For BN (zinc blende), which thickness of a film with (110) faces gives a band gap of 2.542 eV, within 0.010 eV? We answer this with calculations in SIESTA, using RPBE. The calculations use structures that had previously been relaxed with PBEsol. Calculations can be run only at the following settings: 3.8, 8.9, 14 and 19.1 Å.

At 3.8 Å, the starting point, the result is 0.490 eV.

With the first run already at an end of the range and its value too low, there was just one direction left to go. Moving that way to 8.9 Å gave 2.346 eV.

The last step helped but did not reach the target. The next run, further along at 14 Å, gives 2.536 eV.

That is close enough to the target to count, and the search ends here.